# Matching of a target basal-plane lattice thermal conductivity at 300 K within a set of crystals that contain gallium

The task is to identify which of 14 crystals that contain gallium has a basal-plane lattice thermal conductivity at 300 K of 25.0 W/(m K) within 3.0 W/(m K). Candidates are calculated one after another with PBEsol, using VASP 6.6.1.

Values of transverse speed of sound from earlier calculations are given below for all candidates.

```
candidate,structure,transverse speed of sound (km/s)
GaInB2N4,I-4,4.960
ScAlGa2N4,P-4m2,3.873
Sc2Ga3InN6,P-3m1,4.009
Ga2CdS4,I-4,2.367
Ga4AsP3,P-4m2,3.359
GaIn2Sb3,I-4m2,1.998
GaAl3N4,P-4m2,5.365
NbGaO4,I-4m2,3.059
Al2GaSb2As,I-4m2,2.670
Ga2AsP,P-4m2,3.174
GaIn2P3,P3m1,2.820
AlGa4Sb5,R3m,2.409
Al2GaAs2P,P3m1,3.345
GaIn2P3,I-4m2,2.834
```

Candidates were chosen with reference to earlier results for crystals that contain gallium, which show that a higher transverse speed of sound mostly goes with a higher basal-plane lattice thermal conductivity at 300 K.

The calculation for GaIn2Sb3, chosen as the first candidate, gives 10.1 W/(m K). As the value falls short of the target, a candidate with a higher transverse speed of sound is chosen, namely AlGa4Sb5 (2.409 km/s), which yields 26.9 W/(m K). As this value lies within the tolerance of the target, the search among the crystals was concluded with this candidate.